Using r2SCAN+rVV10 in VASP, the electron affinity is calculated for candidates from a set of 11 sheets that contain sulfur, one after another, until one reaches 3.91 eV within 0.07 eV. Before these calculations, the structures had been relaxed with PBE+D3(BJ). For each candidate, the band gap has already been calculated. These values are given in the table that follows.

```
candidate                    form  band gap (eV)
PtSnS4               single layer            1.4
ZrHf4S10             single layer            1.5
GeS2                     4 layers            1.5
CuH2SO5                  2 layers            1.4
PtS2                     2 layers            0.9
HfS2                     5 layers            1.3
TiSn2S6              single layer            0.9
SnS2       turned 180°, S over Sn            1.7
ZrSnS4                   2 layers            0.5
ZrHf2S6                  2 layers            1.4
Al2SeS               single layer            2.4
```

Earlier results for sheets that contain sulfur indicate that the band gap and the electron affinity mostly move in opposite directions. Candidates with a larger band gap are therefore expected to have a smaller electron affinity.

1. For the first candidate, ZrHf2S6, the calculated electron affinity is 5.27 eV.
2. Because the last result is too high, the search moves to a crystal with a larger band gap, namely Al2SeS (2.4 eV). The result is 3.94 eV.

That result is within the tolerance, so this is the crystal that was sought.